### Setting the pressure to match a wanted lattice parameter c for PdPtSi2 (Pmn2_1)

The question here is at which pressure the lattice parameter c of PdPtSi2 (Pmn2_1) reaches 5.978 Å, within 0.005 Å. We answer it with r2SCAN calculations in VASP 6.6.1. Only the following settings are available for runs: 0, 3, 6 and 12 GPa.

We start at 0 GPa and get 6.030 Å.
Running 6 GPa next gives 5.978 Å. This setting was chosen because the value was too high and pressure usually shortens the lattice parameters.
The result falls within the tolerance, which completes the search.